### Setting the minimum direct gap of Ga3In9TeSe6S5 (P31m) by adjusting the biaxial strain in the (0001) plane

The minimum direct gap of Ga3In9TeSe6S5 (P31m) should come to 2.17 eV, within 0.03 eV. Runs with PBE0@PBE in GPAW search for the biaxial strain in the (0001) plane that gives it. The geometries used here were relaxed with PBE+D3(BJ) beforehand. Settings are limited to -3, -2, -1 and 0 %.

Starting at 0 % gives 1.95 eV. The opening run took the outermost setting and fell short of the target. This leaves a single direction open. Moving to -1 % gives 2.16 eV. That meets the target: at -1 %, the result is 2.16 eV, after two runs.